Finding the share of Sr replaced by Ba that gives NaSrP (P-62m) a chosen volume per atom

We seek the share of Sr replaced by Ba at which NaSrP (P-62m) has a volume per atom of 27.453 Å³, to within 0.200 Å³. The answer comes from r2SCAN+SOC calculations run in the unnamed plane-wave code. Calculations are available only at 0, 33.3, 66.7 and 100 %.

Starting at 100 %, the calculation returns 28.471 Å³. The opening run, at an outermost setting, returned a value above the target. All remaining candidates lie on one side of it. The search continues with 66.7 %, which gives 27.430 Å³. This lies within the tolerance of the target, and the search ends. Interpolation between the calculated points gives about 67.4 % for a value of exactly 27.453 Å³.